This search looks for the pressure at which the change in volume per atom of ScN (rock salt) equals -5.865 %, with a tolerance of 0.300 %. The calculations are done with LDA in CP2K. Only the settings 5, 10, 15 and 20 GPa can be computed.

A first calculation at 20 GPa yields -7.460 %.

A value too low at the extreme setting leaves settings on one side only. Of these, 15 GPa comes next. Its result is -5.863 %. The search ends here, after two runs. The result is within the tolerance.